# Selecting from crystals of the NiAs type by lattice parameter c

Problem: which of the 8 crystals of the NiAs type has a lattice parameter c of 8.669 Å, to within 0.020 Å? The lattice parameter c is calculated with EAM in LAMMPS, one candidate at a time.

The mean atomic mass, already known for each candidate, is listed below.

```
candidate  mean atomic mass (u)
NiPd                       82.6
AgPt                      151.5
CoCu                       61.2
CoPt                      127.0
CoNi                       58.8
CoPd                       82.7
CoAg                       83.4
FePd                       81.1
```

In earlier results for crystals of the NiAs type, the mean atomic mass and lattice parameter c mostly rise together, a higher mean atomic mass going with a larger lattice parameter c. This shapes the choice.

1. The calculation for CoCu, taken first, gives 8.261 Å.
2. Too low. We therefore take CoAg, whose mean atomic mass is higher (83.4 u), and obtain 8.872 Å.
3. From the last two results, a straight line places the target at about 76.0 u in mean atomic mass. We take FePd (81.1 u) and obtain 8.672 Å.

This crystal therefore meets the requirement, which ends the search.